We search 10 crystals of space group R3m that contain nitrogen for a density of 5.7 g/cm³, within 0.2 g/cm³. Each candidate needs its own calculation. These use AM05 in VASP 6.6.1.

We already have the mean atomic mass of each candidate. The table shows these values.

| candidate | mean atomic mass (u) |
|---|---|
| TiTaCN | 63.7 |
| TaCrCN | 64.7 |
| B2AsN | 27.6 |
| ZrMoCN | 53.3 |
| TiNbCN | 41.7 |
| TiVCN | 31.2 |
| TaVCN | 64.5 |
| TiMoCN | 42.5 |
| HfMoCN | 75.1 |
| HfSi4PbN8 | 43.6 |

The choice is guided by earlier results for crystals of space group R3m that contain nitrogen. In those, the mean atomic mass and the density mostly increase together. A higher mean atomic mass therefore points to a higher density. HfMoCN is calculated first. Its density is 11.6 g/cm³. We are above the target. Next is TiNbCN, with a lower mean atomic mass of 41.7 u. Its result is 6.7 g/cm³. The last two results give a linear estimate. The target should lie at a mean atomic mass of about 34.9 u. Among those left, TiVCN is closest at 31.2 u. It yields 5.7 g/cm³. This is the crystal we were looking for. The search stops here.